The task is to find the pressure that puts the volume per atom of Sc2GeTe3Se (Imm2) at 27.830 Å³, with a tolerance of 0.050 Å³. We calculate with PBE, using VASP 6.6.1. The available settings are 0, 0.5, 1 and 1.5 GPa. There are no runs at any other setting.

The first run is at 0 GPa and gives 28.251 Å³. Current value: too high. The physics says that pressure lowers the volume per atom, so the next setting is 1 GPa, and it yields 27.664 Å³. A linear estimate from the last two runs gives about 0.72 GPa. The closest available setting is 0.5 GPa, and it gives 27.939 Å³. Between 0.5 GPa and 1 GPa there is no further setting, and the target of 27.830 Å³ lies between their results. Neither is close enough. The nearest is 0.5 GPa with 27.939 Å³, and a straight line through the two results crosses 27.830 Å³ at about 0.70 GPa.

Here are all the runs from above, in the order they were done.

```json
[
  {"pressure (GPa)": 0, "volume per atom (Å³)": 28.251},
  {"pressure (GPa)": 1, "volume per atom (Å³)": 27.664},
  {"pressure (GPa)": 0.5, "volume per atom (Å³)": 27.939}
]
```